**Which pressure gives Al3AsP2 (P3m1) the wanted volume per atom**

At which pressure does the volume per atom of Al3AsP2 (P3m1) reach 20.330 Å³, within 0.050 Å³? We answer this with PET-MAD-S 1.6 calculations in UPET. The available runs cover 0, 1, 2 and 4 GPa and no other settings.

The first run, at 0 GPa, gives 21.299 Å³. The value so far is too high. Since pressure lowers the volume per atom, the search moves to 1 GPa, which gives 21.025 Å³.

A straight line through the last two runs reaches the target at about 3.5 GPa. The nearest available setting is 4 GPa, which gives 20.300 Å³. This value falls within the tolerance, and the search concludes.